Which of 10 crystals of space group P-4m2 has a band gap of 0.57 eV, within 0.05 eV? The band gap is calculated for one candidate at a time, with LDA in FLEUR MaX-R8.1. The structures come from an earlier relaxation with PBE. Each candidate's mean atomic mass is known in advance. It is given below.

| candidate | mean atomic mass (u) |
|---|---|
| Ga4P3N | 48 |
| In2SbP | 96 |
| LaNbO4 | 49 |
| Ca2MgGe2Pb | 76 |
| ScNbO4 | 34 |
| Al2SbP | 52 |
| In2AsP | 84 |
| GaInP2 | 62 |
| Si7Ge | 34 |
| Ga2SbP | 73 |

Earlier results for crystals of space group P-4m2 help here. In these, the band gap is mostly smaller when the mean atomic mass is higher.

1. The first candidate is LaNbO4. Its band gap comes out as 1.30 eV.
2. This is too high, so we need a higher mean atomic mass. Ga2SbP has 73 u. Its result is 0.00 eV.
3. Linear estimate for the mean atomic mass: about 62 u. Nearest remaining candidate: GaInP2, with 62 u. Result: 0.54 eV.

This crystal matches the target. The search ends.